Our target is a density of 8.71 g/cm³ for HfTiCu2Ge2 (I4mm), within 0.03 g/cm³. We vary the biaxial strain in the (110) plane and calculate each setting with PBEsol in VASP 6.6.1. At present the workflow accepts just the settings 0, +1.2, +2.4 and +3.6 %.

We start at +2.4 % and get 8.88 g/cm³. The last run leaves the value too high. It is known that stretching a crystal usually lowers its density. Accordingly, the next run takes +3.6 %, giving 8.71 g/cm³. This falls within the tolerance, which completes the search in two runs.